You wanted to know at which strain along [100] under uniaxial stress WMo3Te8 (Imm2) has a density of 8.162 g/cm³, to within 0.005 g/cm³. I ran rev-vdW-DF2 in VASP at several settings to find out. Only -1, -0.5, 0, +0.5 and +1 % are available as settings for these runs.

The first run, at 0 %, gave 8.139 g/cm³. With the current value too low, and given that stretching a crystal usually lowers its density, the sensible next step was −0.5 %. It produced 8.164 g/cm³. That was close enough, so the search ended after two runs. Exactly 8.162 g/cm³ should lie at about −0.460 %, interpolating between the runs.